I sought the pressure at which the mean nearest-neighbour distance of HfSn3O8 (Pmmm) comes to 2.178 Å with a tolerance of 0.001 Å, running PBEsol calculations in GPAW 26.7.0 at several settings. The available data are limited to the settings 0, 1.5, 3, 4.5 and 6 GPa.

At 3 GPa, the starting point, the result is 2.174 Å. It is known that pressure usually brings the atoms closer together. With the current value too low, this points me towards 1.5 GPa, where the result is 2.178 Å. This lies within the tolerance of the target, so I end the search here, after two runs.